**Finding the biaxial strain in the (10-10) plane at which InN (wurtzite) reaches a given volume per atom**

The question is at which biaxial strain in the (10-10) plane the volume per atom of InN (wurtzite) reaches 16.04 Å³, within 0.03 Å³. I answered it with PBEsol calculations in VASP 6.6.1. Settings other than 0, +1, +2 and +3 % cannot be run.

I started at +1 %, which gives 15.67 Å³. The value so far is too low. Since stretching a crystal usually gives it more volume, the next run was +2 %, which gave 15.84 Å³.

From a straight line through the last two points, the target falls at about +3.2 %. At +3 %, the nearest setting, the result is 16.02 Å³. That is close enough to 16.04 Å³, so no further runs are needed.